Adjustment of biaxial strain in the (100) plane for a prescribed minimum direct gap of Hf2SiSnO8 (I-4m2)

Sought: the biaxial strain in the (100) plane that gives Hf2SiSnO8 (I-4m2) a minimum direct gap of 4.02 eV, within 0.04 eV. All runs were made with r2SCAN+D3(BJ)-ATM in the unnamed code. No settings other than 0, +1.5, +3 and +4.5 % were considered in the calculations.

The value obtained in the first run, at +4.5 %, is 3.49 eV. The extreme setting used first gave too low a value. Consequently, only the settings on one side were left to be tried, and the run with +1.5 % followed, yielding 4.00 eV. The target 4.02 eV is thereby reached within the tolerance, and no further runs were made.